**Screening of crystals that contain copper for a given elastic constant C12**

Calculations with PET-MAD-S 1.6 in UPET are used to find which of 13 crystals that contain copper has an elastic constant C12 of 145.66 GPa to within 4.00 GPa, treating one candidate at a time. The following table gives, for each candidate, the volume per atom taken from earlier calculations.

```
candidate   structure  volume per atom (Å³)
ZnCu2SiS4         I-4                  17.9
TiCu4Pt         F-43m                  12.7
CuBiN2          I-42d                  14.5
Ga2CuPS2        I-4m2                  19.2
InCu2Sb         P-6m2                  18.7
AlCu2Ag         P-3m1                  13.9
Ga2CuSnN4       P-6m2                  12.0
ScCu2          I4/mmm                  14.9
TiAlCuW         F-43m                  14.7
Cu2GeSbP         P4mm                  18.8
Cu2ClF         P4/mmm                  13.9
HfZnCu2Se4      I-42m                  22.8
LiCu4As2P      P4/mmm                  18.8
```

For crystals that contain copper, the elastic constant C12 is mostly lower where the volume per atom is larger, according to earlier results. This relation informs the selection.

The search starts with Ga2CuSnN4, for which the calculation gives 205.34 GPa.

Because the result lies above the target, the choice falls on a crystal with a larger volume per atom, namely TiAlCuW (14.7 Å³). The calculated value is 146.48 GPa.

The crystal thus meets the target of 145.66 GPa, and the search concludes.